# Search for a basal-plane thermal expansion coefficient at 300 K target among crystals of the CdI2 type

Which of the 9 crystals of the CdI2 type has a basal-plane thermal expansion coefficient at 300 K of 12 ×10⁻⁶/K, to within 1 ×10⁻⁶/K? Calculations with PBEsol in VASP 6.6.1 answer this, taking one candidate at a time.

Earlier calculations give the following values of Debye temperature for the candidates.

| candidate | elastic Debye temperature (K) |
|---|---|
| Ag2H | 218.0 |
| Ag2F | 222.8 |
| IrRu2 | 530.1 |
| Ta2C | 433.4 |
| Al2Cu | 480.2 |
| V2C | 596.9 |
| BaSi2 | 342.4 |
| Ag2O | 246.8 |
| PtRu2 | 454.1 |

Earlier results for crystals of the CdI2 type show that those with a higher Debye temperature mostly have a smaller basal-plane thermal expansion coefficient at 300 K. This guides the choice of the next candidate.

The first run, on Ag2O, yields 20 ×10⁻⁶/K.

Too high. Next: BaSi2, with a higher Debye temperature (342.4 K). Result: 12 ×10⁻⁶/K.

This is the crystal sought. The search is complete after two runs.